Using MACE-MPA-0 in MACE, I calculate the mean nearest-neighbour distance of one candidate at a time, looking among 13 crystals that contain barium for a value of 1.875 Å within 0.030 Å. The table shows the mean atomic mass, which is known for all candidates.

```
candidate            mean atomic mass (u)
Ba3EuO4 (Pm-3m)                      78.5
Ba2ScAl3O8 (P3)                      37.8
Ba2NiWO6 (Fm-3m)                     61.3
BaZr2SnO6 (P4/mmm)                   53.4
Ba2CaSn3O9 (P4/mmm)                  54.3
BaZrAl2O6 (P2_1/m)                   37.9
BaSr2Ru3O9 (P4/mmm)                  50.7
BaNaHfBiO6 (F-43m)                   64.4
Ba2SrZr3O9 (Cmmm)                    52.0
Ba3SrTaNbSe9 (P3m1)                  98.9
Ba2LaRuO6 (P-1)                      61.1
BaCaTi2O6 (R3m)                      36.9
Ba2Sc4ZrHfO12 (Pm)                   45.8
```

Among crystals that contain barium, a higher mean atomic mass has mostly gone with a larger mean nearest-neighbour distance in earlier results. This guides which candidate I try next.

I start with Ba3SrTaNbSe9, which gives 2.729 Å.

That is too high, so I turn to a crystal with a lower mean atomic mass: BaZrAl2O6, at 37.9 u. It gives 1.888 Å.

That puts it within the tolerance of the target, so this is the crystal sought, found after two runs.